We want the uniaxial strain along z at which Zr (hcp) has a volume per atom of 23.87 Å³, to within 0.02 Å³. To find it we run r2SCAN in the unnamed code at several settings. Calculations can be done at 0, +0.5, +1.5 and +2 %, and at no other setting.

At +0.5 % the result is 23.63 Å³.

Our last value was too low, and since stretching a crystal usually gives it more volume, we know where to look next. The run at +1.5 % gives 23.86 Å³. The result lies within the tolerance, and we stop the search at this point.